For CoNi6Pd (R-3m), I need the pressure that brings the density of states near the Fermi level to 1.54 states/eV per atom, within 0.01 states/eV per atom. The runs use PBEsol in VASP. The available settings are 0, 5, 10 and 20 GPa, and nothing in between.

First run, at 20 GPa: 1.47 states/eV per atom. Since the first run sat at an extreme setting and gave too low a value, only one direction is left to search. The next run used 10 GPa. It gave 1.51 states/eV per atom. Right way, too small a step. I try 5 GPa, which gives 1.53 states/eV per atom. This result is within the tolerance, so no further runs are needed.